Calculations with LDA in FLEUR were used to find which of 11 crystals that contain bismuth has a band gap of 0.342 eV, within 0.020 eV. We calculated one candidate at a time. The calculations used structures that had previously been relaxed with r2SCAN+D3(BJ). The table below gives the known mean atomic mass for each candidate.

```
candidate    structure  mean atomic mass (u)
Bi2Te3            R-3m                160.15
Bi2Sb4Te9        P-3m1                136.89
PdBi2           I4/mmm                174.79
Bi4Te3Se3         C2/m                145.56
Bi3Sb3Se4S2       P3m1                114.35
PdBi2             C2/m                174.79
Bi2Te2O         P4/nmm                137.83
BiBrO           P4/nmm                101.63
Bi2TeSe2          C2/m                140.70
BiI          CsCl type                167.94
Bi2Se3            R-3m                130.97
```

Among crystals that contain bismuth, a higher mean atomic mass mostly goes with a smaller band gap, according to earlier results. We use this to guide the search.

The first candidate was PdBi2 (C2/m), with a band gap of 0.000 eV.

Since the value was below the target, we chose a crystal with a lower mean atomic mass. The choice was Bi2Te3, at 160.15 u, which gave 0.344 eV.

It is therefore the crystal that was looked for. The search required two runs.